At which biaxial strain in the (0001) plane does the density of AuPt (WC type) reach 19.458 g/cm³, within 0.020 g/cm³? We answer this with r2SCAN calculations in the unnamed code. The workflow accepts only 0, +0.75, +1.5 and +2.25 % as settings, so the answer has to come from this list.

We begin with 0 %, which gives 19.853 g/cm³. With the value too high, we turn to +1.5 %, because stretching a crystal usually lowers its density. This run gives 19.594 g/cm³.

Fitting a straight line to the last two runs puts the target near +2.29 %. We take +2.25 %, the closest setting, which yields 19.460 g/cm³. That is close enough to the target of 19.458 g/cm³, and the search ends.